Finding a crystal with a given minimum direct gap among crystals of three elements

Which of 12 crystals of three elements has a minimum direct gap of 0.79 eV, within 0.10 eV? We calculate the minimum direct gap for one candidate at a time, with HSE06 in VASP. The crystal structures come from an earlier relaxation with PBEsol.

For all candidates the mean atomic mass is known in advance. Here it is:

| candidate | structure | mean atomic mass (u) |
|---|---|---|
| Si3CO8 | C2 | 19 |
| AlCuS2 | P6_3/mmc | 39 |
| TiPb3O5 | I4/mcm | 83 |
| AlIn2N3 | P3m1 | 50 |
| ZrGeO4 | Cmmm | 38 |
| Ba2PtH6 | Cmce | 53 |
| TiGeO3 | cubic perovskite | 34 |
| MgZn5Te6 | R3 | 93 |
| Sc3AlN4 | P-6m2 | 27 |
| Al5BiSb4 | R3m | 83 |
| Pb7TeSe6 | C2/m | 147 |
| NaAgO | half-Heusler | 49 |

Earlier results for crystals of three elements show that those with a higher mean atomic mass mostly have a smaller minimum direct gap. We use this to guide the choice. Candidate one is MgZn5Te6. The calculation gives 2.30 eV. Too high. Pb7TeSe6 has a higher mean atomic mass, 147 u. Its result is 0.76 eV. This crystal fits the target of 0.79 eV. We end the search here.